For TaMo5N6 (C2/m), the question is which pressure yields a mean nearest-neighbour distance of 2.1458 Å within 0.0005 Å. Calculations with PBEsol, carried out in VASP, provide the answer. Calculations are available only at the following settings: 0, 2, 4 and 6 GPa.

The search opens with a run at 0 GPa, which gives 2.1557 Å. The current value is too high, and the physics offers a clear guide here: pressure usually brings the atoms closer together. Following this, the search turns to 2 GPa, where the value is 2.1523 Å.

From a linear estimate based on the last two runs, the target should lie near 5.8 GPa. A run at the nearest available setting, 6 GPa, gives 2.1456 Å. This meets the target of 2.1458 Å within the tolerance, which concludes the search after three runs.